**Which thickness of a film with (001) faces gives AlHO2 (Pa-3) the wanted ionisation energy**

The ionisation energy of AlHO2 (Pa-3) should come to 7.013 eV, within 0.009 eV. The question is which thickness of a film with (001) faces achieves this, and PBE calculations in SIESTA 5.4.2 settle it. Before these calculations, the structures had already been relaxed with PBEsol. Runs were possible at a fixed set of values, namely 4.8, 7.1, 9.5 and 11.9 Å.

At 4.8 Å, the first calculation yields 6.838 eV.

Starting at one end of the range gave a value below the target. The search can now only go in one direction. It continues with 7.1 Å. The result there is 6.940 eV.

Right direction, not far enough. The search continues at 11.9 Å, which yields 7.013 eV.

This meets the target closely enough, and the search ends.

The table below lists every run described above, in the order in which it was made.

```json
[
  {"thickness (Å)": 4.8, "ionisation energy (eV)": 6.838},
  {"thickness (Å)": 7.1, "ionisation energy (eV)": 6.940},
  {"thickness (Å)": 11.9, "ionisation energy (eV)": 7.013}
]
```